# Crystals of space group P4/mmm that contain fluorine with a given band gap

For 9 crystals of space group P4/mmm that contain fluorine, the question is which one has a band gap of 4.52 eV within 0.20 eV. Runs use PBE with Elk 10.4.9, one crystal at a time. The crystal structures were relaxed beforehand with PBEsol.

Each candidate with its known mean atomic mass:

| candidate | mean atomic mass (u) |
|---|---|
| SrMgF4 | 31.3 |
| CsAgClF | 73.8 |
| CaF2 | 26.0 |
| CsTlF2 | 93.8 |
| CsRbClF | 68.2 |
| CsNaF2 | 48.5 |
| SrCaF4 | 33.9 |
| CsAgF2 | 69.7 |
| CsKF2 | 52.5 |

In earlier results for crystals of space group P4/mmm that contain fluorine, those whose mean atomic mass is higher mostly have a smaller band gap. The selection follows this rule, restricted to crystals of space group P4/mmm that contain fluorine.

1. A first calculation for SrCaF4 yields 7.07 eV.
2. Too high: the search moves to a higher mean atomic mass, choosing CsRbClF (68.2 u). The result is 4.60 eV.

With this result the crystal meets the target of 4.52 eV, after two runs in all.